The pressure needed for a chosen volume per atom in TaN (P-62m)

The question is at which pressure the volume per atom of TaN (P-62m) reaches 11.16 Å³, within 0.01 Å³. We answer it with r2SCAN calculations in the unnamed plane-wave code. The available runs are at 0, 3, 6 and 9 GPa only.

Starting from 0 GPa, we obtain 11.36 Å³.

So far the result is too high. The physics helps here: pressure lowers the volume per atom. Following that, we run 6 GPa and obtain 11.16 Å³.

That lands within the tolerance around the target 11.16 Å³, and we stop.